This search goes through 11 crystals that contain aluminium looking for a minimum direct gap of 4.61 eV (tolerance 0.20 eV). Each candidate is calculated on its own, using LDA in Quantum ESPRESSO. Structures come from an earlier relaxation with PBE. Known mean atomic mass values for the candidates:

| candidate | structure | mean atomic mass (u) |
|---|---|---|
| Al2GaP2N | I-4m2 | 33 |
| Al3AsP2 | Pmm2 | 36 |
| Al2O3 | C2/m | 20 |
| ScAlN2 | P3m1 | 25 |
| AlInAs2 | P-4m2 | 73 |
| MgAl2N2 | R-3m | 21 |
| YAlO3 | P6_3/mmc | 33 |
| AlB2P3 | Cmc2_1 | 24 |
| AlSb | wurtzite | 74 |
| AlB5N6 | P3m1 | 14 |
| Sc5AlN6 | P31m | 28 |

In earlier results for crystals that contain aluminium, those with a higher mean atomic mass mostly showed a smaller minimum direct gap. So we lean on the mean atomic mass when choosing.

We started with AlSb. Its minimum direct gap comes out at 0.85 eV.

That falls short. Trying a lower mean atomic mass with ScAlN2 (25 u) gives 3.07 eV.

Too low, so we chose AlB5N6, with a lower mean atomic mass of 14 u. It gives 4.59 eV.

This one fits 4.61 eV within the tolerance, so the search ends here after three runs.